This search looks for the share of Se replaced by S that brings the volume per atom of AlAgSe2 (I-42d) to 24.3 Å³ (tolerance 0.2 Å³). Calculations use rMS-RPBEl in VASP. The available settings are limited to 0, 25, 50, 75 and 100 %, and the answer must be sought among these.

Run 1 at 100 % gives 21.7 Å³. First run was at the edge of the available settings, and the value fell short. That leaves only settings on one side to try. Running 75 % next: 22.5 Å³. From a straight line through the two latest results, the target should be near 19 %. At 25 %, the closest option, the result is 24.2 Å³. This falls within the tolerance of the target, and the search ends after three runs.